# The substitution energy of point defects in crystals that contain silicon: a search for a target value

Calculations with PET-OMat-S in UPET are used to search 12 point defects in crystals that contain silicon. The target is a substitution energy of 1.9 eV, with a tolerance of 0.2 eV. One candidate is calculated at a time.

Earlier calculations give the change in volume per atom for every candidate. The following table lists them.

| candidate | crystal structure | defect | change in volume (%) |
|---|---|---|---|
| Si3Ge2Sn2C3 | P3m1 | P-doped, cell of 30 atoms | -2.9 |
| La2CuAgSi2 | P-6m2 | In-doped, cell of 24 atoms | 1.0 |
| Si11Ge | P3m1 | As-doped, cell of 36 atoms | 0.2 |
| Si3SnO8 | P2/m | Sb-doped, cell of 48 atoms | 2.5 |
| GeSiC2 | P-4m2 | Sb-doped, cell of 32 atoms | 1.7 |
| CoNi2Si6 | P-3m1 | Au-doped, cell of 36 atoms | 3.3 |
| MoSiC2 | P3m1 | N-doped, cell of 32 atoms | -0.3 |
| Ti7Nb3Si6 | P-62m | Hf-doped, cell of 32 atoms | 0.8 |
| HfSiC2 | Cm | N-doped, cell of 32 atoms | -0.7 |
| Si8Ge3Sn | P3m1 | Al-doped, cell of 36 atoms | 0.8 |
| CoSi2 | fluorite | Ag-doped, cell of 24 atoms | 4.1 |
| AlMo6Si | Pm-3 | Ge-doped, cell of 32 atoms | 0.4 |

The choice is guided by a trend. For point defects in crystals that contain silicon, those with a larger change in volume per atom mostly show a higher substitution energy. The search starts with Ge-doped AlMo6Si, which gives 0.6 eV. The value is too low. A larger change in volume per atom is called for, so In-doped La2CuAgSi2 comes next (1.0 %). The result is -0.1 eV. This result for In-doped La2CuAgSi2 runs against the rule of thumb. Other factors besides the change in volume per atom play a part. The search proceeds. Since the value is too low, I choose a crystal with a larger change in volume per atom, namely Au-doped CoNi2Si6 at 3.3 %. Its result is 2.6 eV. A straight line through the last two results puts the target at a change in volume per atom of about 2.7 %. Of the remaining candidates, Sb-doped Si3SnO8 comes nearest, at 2.5 %. It gives 4.5 eV. The result for Sb-doped Si3SnO8 moved away from the target, against the rule of thumb. The change in volume per atom is not all that counts. The search continues. Since the value is too high, the search moves to a smaller change in volume per atom. For Sb-doped GeSiC2, with 1.7 %, 2.0 eV is obtained. The search is complete after five runs. This is the crystal sought.